### Searching crystals that contain selenium for a crystal with a given band gap

Among 11 crystals that contain selenium, we look for a band gap of 2.28 eV within 0.20 eV, running DD-r2SCANH calculations in VASP for one candidate at a time. The crystal structures come from an earlier relaxation with HSE06+D3. Below, we list the mean atomic mass of each candidate, available before the search.

```
candidate           mean atomic mass (u)
H4SeCN2 (Pmc2_1)                      15
GaSe (P-6m2)                          74
Se2C (Pa-3)                           57
WSe2 (P6_3/mmc)                      114
Se2C (Pnma)                           57
Bi2Te2Se (R-3m)                      150
Se2C (Cmce)                           57
Bi2TeSe2 (R-3m)                      141
MoSe2 (P6_3/mmc)                      85
H4SeCN2 (P2_12_12)                    15
Ga8Se5S3 (P3m1)                       66
```

Earlier results for crystals that contain selenium show that those with a higher mean atomic mass mostly have a smaller band gap, and this guides the choice.

1. The first candidate is WSe2, and its band gap comes out at 1.52 eV.
2. The last value lies below the target, so the next candidate needs a lower mean atomic mass. We choose MoSe2 (85 u), which gives 1.36 eV.
3. For MoSe2, the value moves the wrong way despite its mean atomic mass. So mean atomic mass is not the only factor, and the search continues. We are below the target and move to a lower mean atomic mass: Ga8Se5S3, at 66 u, yields 2.36 eV.

With this result the crystal matches 2.28 eV, and the search stops after three runs.